## Finding a crystal with a target formation energy among crystals that contain aluminium

The aim was to find, among 9 crystals that contain aluminium, a crystal whose formation energy is 0.300 eV/atom to within 0.070 eV/atom. Each candidate was calculated separately using PBE in SIESTA 5.4.2. Listed here is the mean nearest-neighbour distance of each candidate, as obtained in earlier calculations.

| candidate | structure | mean nearest-neighbour distance (Å) |
|---|---|---|
| AlIn5SbAs3P2 | P1 | 2.5768 |
| YAlO3 | R-3c | 1.9796 |
| Al2SnPbO6 | P-3m1 | 1.9655 |
| CaLuAl4Ge4 | P2/m | 2.6389 |
| AlPb | R-3m | 3.2754 |
| AlRh | WC type | 2.5685 |
| Al3Sb2P | Imm2 | 2.5050 |
| Al2In2Sb3As | Pmm2 | 2.6942 |
| BaAlPt | P-6m2 | 2.8689 |

Among crystals that contain aluminium, a larger mean nearest-neighbour distance has generally gone together with a higher formation energy in earlier results. The selection here is guided accordingly. The calculation for Al3Sb2P, the first candidate, gives −0.291 eV/atom. Since the result is below the target, I chose a crystal with a larger mean nearest-neighbour distance, namely Al2In2Sb3As (2.6942 Å), which gave −0.181 eV/atom. The value is too low. Moving to a larger mean nearest-neighbour distance, the next candidate was BaAlPt, with 2.8689 Å, and it gave −0.775 eV/atom. For BaAlPt, the outcome departed from the target instead of approaching it, indicating that the mean nearest-neighbour distance is only a rough guide. Since the result is below the target, I chose a crystal with a larger mean nearest-neighbour distance, namely AlPb (3.2754 Å), which gave 0.298 eV/atom. AlPb meets the target with 0.298 eV/atom, after four runs.